This section looks among 15 crystals that contain nitrogen for one whose band gap lies within 0.20 eV of 1.02 eV. Each candidate was calculated in turn with PBE+D3 in SIESTA. Before these calculations, I relaxed the crystal structures with PBEsol.

The search draws on the known mean atomic mass of each candidate, given in this table.

```
candidate   structure  mean atomic mass (u)
MgGeN2           P3m1                 31.24
Si2GeN4          Imma                 26.40
Al5C3N       P6_3/mmc                 20.55
AlN          wurtzite                 20.49
Mg2SiSnN4         I-4                 31.43
Si3N4          P6_3/m                 20.04
Ge3N4            P31c                 39.13
GaInN2           P3m1                 53.14
Si2GeSn3N8         Pm                 42.64
Al5In3N8         P3m1                 36.96
AlGaIn2N4         I-4                 47.80
Al3InAs2N2         C2                 46.70
Al2GaN3        Cmc2_1                 27.62
ZnGeN2            R3m                 41.51
Si2GeN4        P2_1/m                 26.40
```

Earlier results for crystals that contain nitrogen show that those with a higher mean atomic mass mostly have a smaller band gap, and I used this to guide the choice.

I began with Si2GeSn3N8, which gave 1.32 eV. This is too high, so I turned to a crystal with a higher mean atomic mass: Al3InAs2N2, whose mean atomic mass is 46.70 u. It gave 1.00 eV. The calculation for Al3InAs2N2 gave 1.00 eV, which meets the target of 1.02 eV.